We ask at which strain along [010] under uniaxial stress the transverse strain of FeCoNiPt (Pmm2) reaches 0.493 %, within 0.070 %, and answer with PET-OMat-S calculations in UPET. Here the calculation accepts only a few settings, namely -1.6, -0.8, +0.8 and +1.6 %.

Our first setting is −1.6 %. It gives 0.650 %.

So far the result is too high. We know that a crystal that is stretched in one direction usually shrinks across it. This points us to −0.8 %, and the run there gives 0.297 %.

The target, 0.493 %, lies between the results for −1.6 % and −0.8 %, but neither is within the tolerance. The closest is −1.6 %, with 0.650 %. A straight line between the two results reaches the target at about −1.24 %.